Matching a required mean nearest-neighbour distance within crystals that contain gadolinium

The task is to find, among 15 crystals that contain gadolinium, one whose mean nearest-neighbour distance is 2.46 Å within 0.04 Å. The mean nearest-neighbour distance comes from PBEsol calculations in VASP 6.6.1, run for one candidate at a time.

The mean atomic mass is already known for every candidate and is listed below.

\begin{tabular}{lrr}
\hline
candidate & structure & mean atomic mass (u) \\
\hline
GdB6 & Pm-3m & 32 \\
GdCoNi4 & Cmmm & 75 \\
Gd2Ti2O7 & Fd-3m & 47 \\
GdZnPO & R-3m & 67 \\
GdAg2Si2 & I4/mmm & 86 \\
GdCo3Ni2 & P6/mmm & 75 \\
GdPt2 & cubic Laves & 182 \\
Gd2AuSn4 & P-4m2 & 141 \\
RbGdSe2 & R-3m & 100 \\
GdOs2Si2 & I4/mmm & 119 \\
GdIn & CsCl type & 136 \\
GdCl3 & P6\_3/m & 66 \\
LaGdP12 & Fm-3m & 48 \\
GdMg2Pt9 & R-3m & 163 \\
LiGdO2 & I4\_1/amd & 49 \\
\hline
\end{tabular}

The choice follows a trend seen in earlier results for crystals that contain gadolinium: those with a higher mean atomic mass mostly have a larger mean nearest-neighbour distance as well. For LiGdO2, the first candidate, the result is 2.25 Å. Too low. The next candidate is GdCoNi4, whose mean atomic mass is higher at 75 u, and it gives 2.45 Å. The value is acceptably close to 2.46 Å, which makes this crystal the answer.